### Tuning the lattice parameter c of Zn2InCuSe4 (I-42m) through the pressure

Our aim is a lattice parameter c of 11.50 Å for Zn2InCuSe4 (I-42m), within 0.01 Å, by choosing the pressure. We find the right setting through PBE calculations done with the unnamed code. For this question, results are available only for 0, 0.5, 1, 1.5 and 2 GPa.

A first run at 0 GPa gives a value of 11.63 Å.

We know that pressure usually shortens the lattice parameters. With the current value too high, this points to 1 GPa as the next setting, and the run there gives 11.56 Å.

A straight line through the last two runs reaches the target at about 1.86 GPa. The nearest setting available is 2 GPa, which gives 11.50 Å.

This value is close enough to the target, so the search is finished.